Using GPAW with GLLB-SC, candidates from 11 crystals that contain thallium are calculated one by one until the effective electron mass matches 0.307 mₑ within 0.030 mₑ. The crystal structures were relaxed beforehand with PBE, a different method from the one used for these values. Known from earlier calculations, the minimum direct gap of each candidate is given in the following table.

<table>
<tr><th>candidate</th><th>minimum direct gap (eV)</th></tr>
<tr><td>Tl3BrCl2 (P-6m2)</td><td>4.06</td></tr>
<tr><td>AlTlH4 (I4/mcm)</td><td>1.25</td></tr>
<tr><td>InTlTe2 (I4/mcm)</td><td>1.50</td></tr>
<tr><td>Tl3SbTe3 (R3m)</td><td>1.43</td></tr>
<tr><td>Tl3I2Br (P-6m2)</td><td>3.57</td></tr>
<tr><td>TiTl2CdTe4 (I-42m)</td><td>2.06</td></tr>
<tr><td>TlClO4 (F-43m)</td><td>8.62</td></tr>
<tr><td>ScTlS2 (P6_3/mmc)</td><td>3.04</td></tr>
<tr><td>NbTl6AsSe8 (P-43m)</td><td>2.00</td></tr>
<tr><td>YTlS2 (R-3m)</td><td>3.93</td></tr>
<tr><td>Tl3BrF2 (P-6m2)</td><td>3.94</td></tr>
</table>

To pick the next candidate, we use a trend seen in earlier results for crystals that contain thallium: a larger minimum direct gap mostly comes with a larger effective electron mass. The search begins with TlClO4, whose effective electron mass is 0.883 mₑ. With the value above the target, Tl3BrCl2 is chosen for its smaller minimum direct gap of 4.06 eV. It yields 0.350 mₑ. Drawing a straight line through the last two results gives a minimum direct gap of about 3.69 eV. The closest remaining candidate is Tl3I2Br, at 3.57 eV, which gives 0.307 mₑ. Since the result lies within the tolerance, the search is over and this crystal is the one sought.